## Search over biaxial strain in the (10-10) plane for a set density in ScAlO3 (R32)

Question: which biaxial strain in the (10-10) plane brings the density of ScAlO3 (R32) to 4.042 g/cm³, within 0.007 g/cm³? Method: LDA in CP2K. Only -1.5, -0.75, 0, +0.75 and +1.5 % can be used as settings.

The search starts at 0 %. The result there is 4.079 g/cm³. The value so far is too high. It is known that stretching a crystal usually lowers its density. The next setting is therefore +1.5 %. It gives 4.004 g/cm³. The next setting comes from a straight line through the last two runs, which gives about +0.74 %. The nearest available choice is +0.75 %. The run there gives 4.041 g/cm³. The result meets the target within the tolerance. No further runs are needed.

The following table collects the runs discussed above, from first to last.

```json
[
  {"strain (%)": 0, "density (g/cm³)": 4.079},
  {"strain (%)": 1.5, "density (g/cm³)": 4.004},
  {"strain (%)": 0.75, "density (g/cm³)": 4.041}
]
```